Search for GaAlN2 (P3m1): at what strain along [11-20] under uniaxial stress is the band gap equal to 2.978 eV, within 0.004 eV? Each run is an LDA calculation in VASP 6.6.1. Runs are available only at -2.25, -1.5, -0.75 and 0 %.

Starting at 0 % gives 3.057 eV. First run: extreme setting, value too high. Remaining settings lie on one side. Run at −1.5 % gives 3.009 eV.

A linear estimate from the last two runs puts the target at about −2.47 %. The next run is at −2.25 %, the nearest setting. Result: 2.977 eV. The run at −2.25 % gives 2.977 eV, which meets the target. Total: three runs.